**Determination of the biaxial strain in the (100) plane at which AlBN2 (Cm) attains a specified strain normal to the plane**

At which biaxial strain in the (100) plane does the strain normal to the plane of AlBN2 (Cm) come to −1.335 %, to within 0.100 %? This is answered here by LDA calculations using SIESTA. The available settings are restricted to -1.6, -0.8, +0.8 and +1.6 %.

At −0.8 %, a value of 0.727 % is obtained. A value that is too high has been obtained up to this point. Given that a crystal that is stretched in a plane usually gets thinner across it, the next run is made at +1.6 %. The result is −1.394 %. The tolerance is met, and no further runs are needed. In all, two runs were made.